Screening crystals of space group P4/mmm by mean nearest-neighbour distance

Which of 13 crystals of space group P4/mmm has a mean nearest-neighbour distance of 2.141 Å, within 0.020 Å? We calculate the mean nearest-neighbour distance for one candidate at a time, with SevenNet-0 in SevenNet. The mean atomic mass needs no new calculation. The table shows it for each candidate.

| candidate | mean atomic mass (u) |
|---|---|
| Al2CuRu | 54.64 |
| CeGa6Pd | 83.11 |
| La2TiBiO6 | 63.07 |
| In2AgN | 87.88 |
| Na2TiWO6 | 37.37 |
| ScFe2CuS4 | 43.55 |
| LiZr2GaO6 | 35.51 |
| GaCuSeS | 61.08 |
| SrCaHf2O6 | 58.07 |
| CdSnSe2 | 97.27 |
| KSrTi2O6 | 31.84 |
| CaOsTeO2 | 77.98 |
| FePbCO2 | 61.41 |

For crystals of space group P4/mmm, earlier results link the two properties: when the mean atomic mass is higher, the mean nearest-neighbour distance is mostly larger. We choose candidates with this in mind. We start with GaCuSeS. The result is 2.584 Å. Too high. KSrTi2O6 has a lower mean atomic mass, 31.84 u. Its result is 2.136 Å. This crystal meets the target. No further calculation is needed.